**Target band gap in crystals of three elements**

We calculate the band gap of 10 crystals of three elements one after the other with r2SCANh in VASP 6.6.1, until a value lies within 0.200 eV of 3.613 eV. Before the property calculations, each structure was relaxed with PBEsol. Already available is the mean atomic mass of every candidate, as shown below.

```
candidate          mean atomic mass (u)
HgCdSe2 (Cm)                      117.7
WMoO6 (P4mm)                       47.0
TiAg4S4 (I-42m)                    67.5
ScAl3N4 (P-43m)                    22.7
Au2BiS3 (P2_1/c)                  116.5
ZrSiO4 (I4_1/amd)                  30.6
Ca2MgS3 (Immm)                     33.4
CdHg3Te4 (P-43m)                  153.1
Al4Sb3As (P-43m)                   68.5
Zn3Te2Se (C222)                    88.4
```

For crystals of three elements, earlier results indicate that the band gap is mostly smaller where the mean atomic mass is higher. The choice of candidates follows this trend.

1. The search begins with WMoO6, which gives 1.067 eV.
2. That is too low, so a crystal with a lower mean atomic mass comes next: ScAl3N4, with a mean atomic mass of 22.7 u. It gives 4.486 eV.
3. The last two results, on a straight line, place the target near a mean atomic mass of 28.9 u. We take ZrSiO4, the closest of the rest at 30.6 u, and obtain 6.256 eV.
4. The result for ZrSiO4 moved away from the target, against the rule of thumb, so the mean atomic mass is not all that counts. The search continues. Since the value is above the target, the next candidate has a higher mean atomic mass: Ca2MgS3 at 33.4 u, giving 3.636 eV.

The search therefore ends: this is the crystal sought.